Finding the share of In replaced by B that gives InAs (zinc blende) a target entropy at 298 K

The aim is to find the share of In replaced by B at which InAs (zinc blende) has an entropy at 298 K of 39.5 J/(K·mol of atoms) (tolerance 1.0 J/(K·mol of atoms)). Calculations were run with PET-OMAD-S in UPET. The available settings are limited to 0, 25, 50, 75 and 100 %.

The search begins at 25 %, which yields 34.5 J/(K·mol of atoms). The result is under the target, but one run alone gives no direction. At 75 %, the value is 23.3 J/(K·mol of atoms).

Drawing a straight line through the last two results puts the target near 3 %. At 0 %, the nearest setting available, the value is 39.2 J/(K·mol of atoms). That lies close enough to 39.5 J/(K·mol of atoms), and the search stops after three runs.